# A target minimum direct gap among crystals that contain bromine

Which of 10 crystals that contain bromine has a minimum direct gap of 2.0 eV, within 0.1 eV? To find out, we run AM05 calculations in VASP, one candidate per run. These calculations start from structures relaxed earlier with another method, namely PBE. What we have to start with is the mean atomic mass of each one:

\begin{tabular}{lrr}
\hline
candidate & structure & mean atomic mass (u) \\
\hline
CsGaBrF2 & Imm2 & 64 \\
Ba2MgBr6 & P-3m1 & 86 \\
CsRbBr8 & Pc & 86 \\
CsTlBrF2 & Imm2 & 91 \\
Cs2BrCl & P4mm & 95 \\
Cs2Ge2I3Br3 & Pmmm & 103 \\
CsInBrF2 & Imm2 & 73 \\
Cs2SnPbBr6 & P4/mmm & 107 \\
Tl2BrCl & P4mm & 131 \\
Rb2BrCl & P4mm & 72 \\
\hline
\end{tabular}

Because earlier results for crystals that contain bromine show a higher mean atomic mass mostly paired with a smaller minimum direct gap, the mean atomic mass guides which candidate to try.

Starting with Cs2BrCl, we get a minimum direct gap of 4.4 eV. The result exceeds the target, and the search turns to a higher mean atomic mass. The choice is Tl2BrCl, at 131 u, which yields 2.0 eV. That matches 2.0 eV, so the search ends here after two runs.